Aim: find the biaxial strain in the (100) plane at which Hg2SeS (P-4m2) has a density of 8.36 g/cm³, within 0.01 g/cm³. The runs use LDA in GPAW. For reference, the available settings are -3.6, -2.4, -1.2 and 0 %, and no others.

The first run, at -1.2 %, gives 8.18 g/cm³. -2.4 % was chosen next because stretching a crystal usually lowers its density and the last value was too low. It comes out at 8.27 g/cm³. On a straight line through the last two results, the target would lie at about -3.6 %. The nearest setting to hand is -3.6 %. It gives 8.37 g/cm³. That is within the tolerance of the target, so the search stops here after three runs.

Table of runs below, listed in the order they were carried out.

| strain (%) | density (g/cm³) |
|---|---|
| -1.2 | 8.18 |
| -2.4 | 8.27 |
| -3.6 | 8.37 |